### Matching a wanted shear modulus within crystals of space group I4/m that contain platinum

There are 8 candidates, all crystals of space group I4/m that contain platinum. The goal is a shear modulus of 46 GPa, with a tolerance of 2 GPa. Calculations use EAM in LAMMPS 22 Jul 2025, one crystal at a time. Earlier calculations supply the volume per atom for each candidate. The table below gives them.

```
candidate  volume per atom (Å³)
Co2NiPt12                 14.15
TaPt4                     15.68
AlPt4                     15.01
Pt4W                      15.66
Al4Pt                     15.48
Ta8Ni3Pt                  16.00
CoNi2Pt12                 14.13
Ni2CuPt12                 14.13
```

Earlier results cover crystals of space group I4/m that contain platinum. In these, the shear modulus is mostly lower where the volume per atom is larger. The search uses this as a guide.

1. Pt4W is calculated first. It gives 37 GPa.
2. The result is too low. Next is Al4Pt, with a smaller volume per atom (15.48 Å³). It gives 46 GPa.

This crystal meets the target of 46 GPa. The search stops.